We now ask which of 12 films with (10-10) faces has an ionisation energy of 4.59 eV, within 0.10 eV, calculating the ionisation energy for one candidate at a time with PBEsol in GPAW.

Before starting, we list the band gap of each candidate, which is known from earlier calculations.

```
candidate	crystal structure	film	band gap (eV)
AlN(10-10)	wurtzite	10.8 Å	2.7
Ba3Cl5F(10-10)	–	14 Å, F at the surface	4.8
SnO2(10-10)	P3_121	7.6 Å	1.4
GeC(10-10)	wurtzite	11.2 Å, H-capped	2.5
SiSn(10-10)	P-3m1	3.7 Å, H-capped	1.5
BaNaBi(10-10)	P-62m	22.3 Å	0.3
InSb(10-10)	wurtzite	12.0 Å	0.6
SiGe2Sn(10-10)	P6_3mc	10.7 Å, H-capped	0.4
GaSb(10-10)	wurtzite	11.2 Å	0.4
ZnSe(10-10)	wurtzite	10.3 Å	1.7
SnC(10-10)	P6_3mc	12.3 Å, H-capped	1.5
ZnBe3Cd2Te3Se3(10-10)	P31m	12.2 Å	1.7
```

For films with (10-10) faces, earlier results suggest that the band gap and the ionisation energy tend to rise together: a larger band gap mostly comes with a higher ionisation energy. This helps us choose among the candidates.

Our first choice is ZnBe3Cd2Te3Se3(10-10), for which we obtain 5.43 eV. This is too high, so a crystal with a smaller band gap is chosen next: InSb(10-10), with a band gap of 0.6 eV. It gives 4.56 eV. That falls within the tolerance, so the search ends here with this crystal after two runs.